Which of the crystals that contain germanium has the wanted longitudinal speed of sound

Which of 9 crystals that contain germanium has a longitudinal speed of sound of 6.10 km/s, within 0.08 km/s? The longitudinal speed of sound is calculated with PBE in the unnamed code, one candidate at a time. Each candidate's mean atomic mass is known from the start and appears in the following table.

| candidate | structure | mean atomic mass (u) |
|---|---|---|
| Zr2GeSnO8 | I-42m | 42 |
| GeSn3O8 | P-4m2 | 46 |
| SiGe2Sn | P-4m2 | 73 |
| ZnGeO3 | C2/m | 37 |
| GeSnO4 | Immm | 43 |
| SiGeSn2O8 | Immm | 39 |
| Zn2Ge2As3P | C2 | 66 |
| Zn2SiGeAs4 | I-4 | 66 |
| HfGeO4 | P2_1/c | 53 |

For crystals that contain germanium, previous results suggest a simple guide: where the mean atomic mass is higher, the longitudinal speed of sound is mostly lower. The candidates are picked with this in mind. The first candidate is Zn2SiGeAs4, with a longitudinal speed of sound of 4.90 km/s. That is too low, so the next candidate has a lower mean atomic mass: GeSn3O8, with 46 u. It gives 6.06 km/s. With this result the search is complete, and this is the crystal that was looked for.